Our aim is to tune the share of K replaced by Na until the mean nearest-neighbour distance of K2Ag4S3 (C2/m) equals 2.6499 Å within 0.0040 Å, with every step computed using PBEsol in VASP. In answering it, we can draw only on calculations at 0, 25, 50, 75 and 100 %, the settings at which runs are possible.

The search opens with a run at 100 %, and the result is 2.5619 Å. The first run already used a setting at one end of the available range, and its value came out too low. Only settings on one side of it are therefore left to try, so the search moves on to 75 %, which gives 2.5923 Å. A linear estimate from the last two runs places the target at roughly 28 %, so the next run is at the nearest available setting, 25 %. It gives 2.6238 Å. The last step went the right way but not far enough, so the next run is at 0 %, further on. It gives 2.6485 Å. This meets the target of 2.6499 Å within the tolerance, and so the search is finished.

The table below lists all of the runs described above, in the order in which they were made.

| share replaced (%) | mean nearest-neighbour distance (Å) |
|---|---|
| 100 | 2.5619 |
| 75 | 2.5923 |
| 25 | 2.6238 |
| 0 | 2.6485 |